This search runs through 12 crystals of space group R-3m one by one. It stops at a transverse speed of sound of 1.592 km/s, within 0.100 km/s. All calculations use PBE in VASP. Each candidate has a volume per atom from earlier calculations. These are listed below.

| candidate | volume per atom (Å³) |
|---|---|
| Hf3PtS8 | 22.33 |
| YAlN2 | 11.57 |
| CdSnF4 | 15.33 |
| Ti3PtS8 | 19.86 |
| Pb2TeS | 31.01 |
| LiInO2 | 11.31 |
| AlIn | 22.28 |
| Zr3PtS8 | 22.75 |
| Ti2TaB6 | 8.79 |
| AgHF2 | 14.87 |
| LuTlTe2 | 34.22 |
| LiTlF4 | 12.92 |

Earlier results for crystals of space group R-3m show a trend. Those with a larger volume per atom mostly have a lower transverse speed of sound. This guides the choice.

Zr3PtS8 is calculated first. It gives 2.256 km/s.

The value lies above the target. A candidate with a larger volume per atom is needed. Pb2TeS, at 31.01 Å³, gives 1.837 km/s.

That is too high. The next candidate has a larger volume per atom: LuTlTe2, at 34.22 Å³. It gives 1.592 km/s.

This is the crystal that was looked for. The search took three runs.